Target: a mean nearest-neighbour distance of 2.036 Å for CaPd4O8 (R-3m), to within 0.001 Å. Variable: biaxial strain in the (0001) plane. Calculations: LDA, SIESTA 5.4.2. Calculations are available only at -3, -1.5, 0 and +1.5 %.

Run 1: 0 %, result 2.042 Å. The result is too high. The next setting, −3 %, was taken on the side indicated by the fact that stretching a crystal usually moves its atoms apart. It gave 2.031 Å. By a linear estimate from the two latest runs, the target lies at about −1.6 %. The run is made at −1.5 %, the nearest possible setting, and gives 2.036 Å. This meets the target within the tolerance. No further runs were made.

All runs described above are listed below in the order in which they were carried out.

| strain (%) | mean nearest-neighbour distance (Å) |
|---|---|
| 0 | 2.042 |
| −3 | 2.031 |
| −1.5 | 2.036 |